For ScAu (CsCl type), the share of Au replaced by Pt that gives a volume per atom of 18.33 Å³, within 0.08 Å³, is sought with AM05 calculations in SIESTA. Available settings for runs: 0, 33.3, 66.7 and 100 %, and none in between.

The first run, at 0 %, gives 18.84 Å³.

The first run used the extreme setting and gave a value that is too high, so only settings on one side remain. The next is 33.3 %, which gives 18.34 Å³.

The run at 33.3 % lands within tolerance: 18.34 Å³. Total: two runs.